Calculations with PBEsol in the unnamed plane-wave code are used to track down the pressure at which the lattice parameter a of RuMo (WC type) comes to 2.7244 Å, allowing a margin of 0.0010 Å. Because runs can only be performed at 0, 2.5, 5 and 7.5 GPa, the question comes down to choosing among these settings.

To begin with, a run at 0 GPa gives 2.7395 Å. It is known that pressure usually shortens the lattice parameters. Since the value found so far is too high, the search shifts accordingly to 2.5 GPa, where the result is 2.7317 Å.

A straight line through the last two runs reaches the target at about 4.8 GPa. The nearest available setting is 5 GPa, which gives 2.7243 Å. The result sits close enough to the target to count as a hit, and the search finishes after three runs.

For reference, all of these runs are collected here in the sequence in which they were made.

| pressure (GPa) | a (Å) |
|---|---|
| 0 | 2.7395 |
| 2.5 | 2.7317 |
| 5 | 2.7243 |